We searched for the biaxial strain in the (110) plane that brings the band gap of Al2GaAs3 (I-4m2) to 0.940 eV within 0.020 eV, using LDA in VASP. The calculations are limited to 0, +1, +2 and +3 %.

First result: 1.247 eV, at 0 %. Since the first run was already at an end of the range and came out too high, all remaining settings lie on one side. +2 % is next and gives 1.046 eV. From a straight line through the last two runs, the estimate is +3.1 %. The run at +3 %, nearest to it, gives 0.934 eV. The result is within tolerance, which ends the search after three runs.